Finding the biaxial strain in the (10-10) plane that gives InGaZnO4 (R3m) a chosen density

This section describes a search for the biaxial strain in the (10-10) plane that brings the density of InGaZnO4 (R3m) to 6.438 g/cm³, within a tolerance of 0.006 g/cm³. All runs used PET-OMAD-S+D3(BJ) in UPET. Only the settings -1, -0.5, 0, +0.5 and +1 % are accessible in these calculations.

Starting at 0 %, we obtain 6.466 g/cm³. Our value is too high. We know that stretching a crystal usually lowers its density, so the next setting to try is +1 %, and it yields 6.408 g/cm³. The linear estimate based on the last two runs is about +0.48 %. At +0.5 %, the nearest setting available, the result is 6.437 g/cm³. The value at +0.5 %, 6.437 g/cm³, is within the tolerance of the target, so the search stops here after three runs.